The question here is which of the 14 films that contain barium comes to an ionisation energy of 4.033 eV, to within 0.200 eV. Calculations are done one candidate at a time, with PBEsol in Quantum ESPRESSO 7.5.

Earlier calculations give the following values of band gap for the candidates:

| candidate | crystal structure | film | band gap (eV) |
|---|---|---|---|
| BaHCl(100) | – | 9 Å, Ba at the surface | 3.51 |
| BaSrZrTiO6(100) | I-4 | 11.4 Å | 2.87 |
| BaSrHgAs2(11-20) | P3m1 | 6.9 Å | 0.96 |
| BaS(110) | rock salt | 6.8 Å | 1.18 |
| BaHfN2(11-20) | R3m | 9.1 Å | 0.43 |
| BaBiBrO2(100) | I4mm | 6.1 Å | 1.55 |
| Ba3In2O6(101) | I4/mmm | 8.2 Å | 1.17 |
| BaZnF4(110) | Cmc2_1 | 4.0 Å | 4.94 |
| BaCd2Sb2(10-11) | P-3m1 | 11.0 Å | 0.50 |
| BaCaTe2(110) | – | 10 Å, Ca at the surface | 1.50 |
| BaCl2(111) | fluorite | 16.7 Å | 5.45 |
| Ba2LiReO6(110) | Fm-3m | 11.4 Å | 1.76 |
| Ba2MgSO6(110) | Fm-3m | 11.0 Å | 1.24 |
| Ba9Al2GaN9(0001) | – | 8 Å, Al at the surface | 0.64 |

Earlier work on films that contain barium suggests that their band gaps and ionisation energies mostly rise together, a larger band gap going with a higher ionisation energy. That guided the selection here. Ba2MgSO6(110) is calculated first and gives 5.022 eV. With the result too high, the next choice is BaHfN2(11-20), which has a smaller band gap (0.43 eV). The calculation gives 2.930 eV. Draw a straight line through the last two results. It reaches the target near a band gap of 0.86 eV. The closest remaining candidate is BaSrHgAs2(11-20) (0.96 eV), and it gives 3.943 eV. The search ends with this crystal, whose result is within the tolerance.